**Searching crystals of space group I4/mmm that contain molybdenum for a target density**

The task is to find which of 14 crystals of space group I4/mmm that contain molybdenum has a density of 12.876 g/cm³, to within 0.300 g/cm³. We work through the candidates one by one. The calculations use PET-OMat-S in UPET 0.3.1. We already know the mean atomic mass for all candidates. The table shows these values.

```
candidate  mean atomic mass (u)
TiMo2                      79.9
Ta2Mo                     152.6
Nb2W2Mo                   129.9
Sr2MoO4                    47.9
NiMo2                      83.5
MoGe2                      80.4
AlFe2Mo                    58.7
CrMo2                      81.3
Nb2WMo2                   112.3
WMo8                      105.7
TaMo2                     124.3
MoSi2                      50.7
AlMo2                      73.0
Re2MoO9                    51.0
```

I used a trend from earlier results for crystals of space group I4/mmm that contain molybdenum. In these, a higher mean atomic mass mostly comes with a higher density.

We start with Nb2WMo2. The result is 11.122 g/cm³.

That value is too low. We move to a higher mean atomic mass and take Nb2W2Mo, whose mean atomic mass is 129.9 u. The result is 12.797 g/cm³.

With 12.797 g/cm³, Nb2W2Mo meets the target. The search took two runs in total.